Calculations with r2SCAN in VASP 6.6.1 are used to find the biaxial strain in the (0001) plane at which WMo3S8 (P-6m2) has a minimum direct gap of 1.588 eV, to within 0.020 eV. All calculations were performed on structures relaxed with PBE+D3(BJ). No settings other than -1, 0, +1 and +2 % were considered in the runs.

A first run at 0 % gives 1.695 eV. As the result is too high and its dependence on the setting is not yet known, +2 % is tried as a second point. It yields 1.464 eV. A linear estimate from the last two runs places the target at about +0.9 %, so the nearest available setting, +1 %, is used. It gives 1.575 eV. With this, the tolerance is satisfied. In total, three runs were made.

The runs are summarised in the following table, in the order in which they were carried out.

| strain (%) | minimum direct gap (eV) |
|---|---|
| 0 | 1.695 |
| 2 | 1.464 |
| 1 | 1.575 |